For Al2AsP (R3m), the aim is to find the strain along [0001] under uniaxial stress at which the uniaxial stress becomes 2.1 GPa, within 0.4 GPa. This was done with PBEsol, using VASP. I should say that runs are possible at -3, -1.5, +1.5 and +3 % and at nothing in between.

The first run was at +3 %, with a result of 4.0 GPa. The value so far is too high. Since more stretching needs more tensile stress, the next setting belongs on the side that corrects this, so I tried -1.5 %, which gives -2.0 GPa. Going by a straight line through the last two points, the target should be reached near +1.6 %. The nearest available setting, +1.5 %, gave 2.0 GPa. With 2.0 GPa at +1.5 %, the target is met. In all, this took three runs.